At which share of Al replaced by In does the lattice parameter b of Sc5Al3N8 (Cmm2) reach 9.01 Å, within 0.02 Å? This is determined by calculations with PBEsol in VASP 6.6.1. No settings other than 0, 33.3, 66.7 and 100 % were considered in the calculations.

At 0 %, the first run yields 8.73 Å.
The extreme setting used first gave too low a value. Consequently, only the settings on one side were left to be tried, and the run with 33.3 % followed, yielding 8.89 Å.
The last two runs, joined by a straight line, place the target at about 58 %. At 66.7 %, the nearest setting available, 8.97 Å is obtained.
Since the target was approached but not reached, the setting is moved further, to 100 %. This gives 9.08 Å.
The closest result, 8.97 Å, was obtained with 66.7 %, but it lies outside the tolerance, as does the result for the other neighbouring setting. Of the two settings, 66.7 % and 100 %, neither reaches 9.01 Å, which lies between their results. Linear interpolation gives about 79 %.

A complete record of the runs, arranged in the order in which they were made, is given in the table below.

```
share replaced (%)	b (Å)
0	8.73
33.3	8.89
66.7	8.97
100	9.08
```